# Search over strain along [110] under uniaxial stress for a chosen volume per atom of Pb4Te3Se (Pm-3m)

Goal: find the strain along [110] under uniaxial stress that brings the volume per atom of Pb4Te3Se (Pm-3m) to 34.067 Å³, give or take 0.020 Å³. Method: PET-MAD-S 1.6, code: UPET. Runs are possible only at -2, -1, 0, +1 and +2 %.

A first calculation at 0 % yields 33.873 Å³. Our last value was too low, and since stretching a crystal usually gives it more volume, we know where to look next. The run at +1 % gives 33.970 Å³.

Drawing a straight line through the last two points puts the target near +2.0 %. So we go to +2 %, which gives 34.057 Å³. That is within the tolerance, so the search ends here.